## Matching a set maximum zone-centre phonon frequency without LO shift within crystals of four elements

We look among 15 crystals of four elements for one whose maximum zone-centre phonon frequency without LO shift is 712 cm⁻¹, to within 20 cm⁻¹. Each candidate is calculated separately with r2SCAN in VASP 6.6.1. Earlier calculations give the mean nearest-neighbour distance for each candidate, as follows.

| candidate | structure | mean nearest-neighbour distance (Å) |
|---|---|---|
| Ba2SnPbO6 | Fm-3m | 2.25 |
| GaIn2SbAs2 | Imm2 | 2.56 |
| CuBiSeO | P4/nmm | 2.42 |
| AlInSbP | P-4m2 | 2.55 |
| Al6Sb3As2P | P3m1 | 2.51 |
| Ba2NiMoO6 | Fm-3m | 2.13 |
| Al4GaAsP4 | R3m | 2.37 |
| Sc2GaInN4 | C2/m | 2.21 |
| Mg3Be2Se4S | I-4m2 | 2.39 |
| AlGaIn2As4 | P-4m2 | 2.52 |
| GaIn5As2N4 | P31m | 2.19 |
| YAl2GaN4 | P-42m | 1.97 |
| GaInCdO4 | R3m | 2.04 |
| LuYAl2O6 | P-3m1 | 1.92 |
| Ga2Au2TeS3 | C2 | 2.36 |

Earlier results on crystals of four elements link the two properties. Where the mean nearest-neighbour distance is larger, the maximum zone-centre phonon frequency without LO shift is mostly lower, and this guides which candidate to try. We start with GaInCdO4, which gives 624 cm⁻¹. Too low. So next a crystal with a smaller mean nearest-neighbour distance: LuYAl2O6, whose mean nearest-neighbour distance is 1.92 Å. It gives 866 cm⁻¹. Join the last two results with a straight line and the target falls at a mean nearest-neighbour distance near 2.00 Å. We take YAl2GaN4, with 1.97 Å, and get 715 cm⁻¹. YAl2GaN4 gives 715 cm⁻¹, which meets the target of 712 cm⁻¹. That took three runs.